# A search over biaxial strain in the (100) plane for a chosen minimum direct gap of Ga8Se5S3 (Cm)

To find the biaxial strain in the (100) plane at which Ga8Se5S3 (Cm) had a minimum direct gap of 2.058 eV, within 0.020 eV, a series of r2SCAN+D3(BJ) calculations was run in VASP. Runs could be performed only at -3.6, -2.4, -1.2 and 0 %.

At 0 %, the first run gave 1.670 eV. Since the first run was at the limit of the range and gave too low a value, every remaining candidate lay on one side of it. The following run used −2.4 % and returned 1.932 eV.

Drawing a straight line through the last two results placed the target near −3.6 %. The closest setting available was −3.6 %, and it gave 2.057 eV. This was within the tolerance, and the search ended there.

For reference, the runs were gathered in the following table in chronological order.

| strain (%) | minimum direct gap (eV) |
|---|---|
| 0 | 1.670 |
| −2.4 | 1.932 |
| −3.6 | 2.057 |